**Selecting from crystals that contain sodium by minimum direct gap**

The target is a minimum direct gap of 2.5 eV, with a tolerance of 0.1 eV. We compute candidates from 9 crystals that contain sodium one after the other, using vdW-DF-C09 in SIESTA. Before these calculations, we relax the crystal structures with PBEsol. The candidates and their known mean atomic mass are:

| candidate | mean atomic mass (u) |
|---|---|
| BaNaZrBiO6 (F-43m) | 55.65 |
| K2Na2I2O (I4/mmm) | 56.28 |
| CsNaTa2O6 (Amm2) | 61.38 |
| Na2ScInF6 (Fm-3m) | 31.97 |
| KNaTa2O6 (Amm2) | 52.00 |
| NaSnN (P6_3mc) | 51.90 |
| Na2H6SeSO10 (P1) | 16.15 |
| Na2S (Pnma) | 26.01 |
| NaLiNb2O6 (R3) | 31.17 |

Among crystals that contain sodium, a higher mean atomic mass has mostly gone together with a smaller minimum direct gap in earlier results, and the search makes use of this. Candidate one is NaLiNb2O6, which yields 3.1 eV. The result lies above the target. We move to a higher mean atomic mass and choose NaSnN (51.90 u), which yields 1.3 eV. This is too low, so we take a crystal with a lower mean atomic mass next: Na2ScInF6, whose mean atomic mass is 31.97 u. It gives 2.6 eV. With its value inside the tolerance around the target of 2.5 eV, this crystal completes the search after three runs.